### Share of Te replaced by As as a control on the lattice parameter a of Ga3Te2Se (Cm)

For Ga3Te2Se (Cm), we search for the share of Te replaced by As that yields a lattice parameter a of 16.89 Å within 0.03 Å, running PBE+D3(BJ) calculations in GPAW. Runs are available at 0, 8.33, 12.5 and 25 % and at no other settings.

A first run at 25 % returns 16.31 Å. With the first run at the edge of the range and its value too low, every remaining candidate lies on one side. The search turns to 12.5 % and obtains 16.44 Å.

The direction is right, but the step falls short. At 0 %, further along, we obtain 16.87 Å. The value now falls within the tolerance, which ends the search after three runs.